We used UPET with PET-MAD-S 1.6 to work out which pressure gave ZnCdSi (P-6m2) a volume per atom of 16.2 Å³, allowing 0.1 Å³ either way. Only the settings 0, 4, 8 and 12 GPa are admissible for the calculations.

We opened with a run at 8 GPa. It returned 16.8 Å³. Since pressure lowers the volume per atom, and our value was too high, we went to 12 GPa next. It came out at 16.2 Å³. That was within the tolerance, so we stopped there.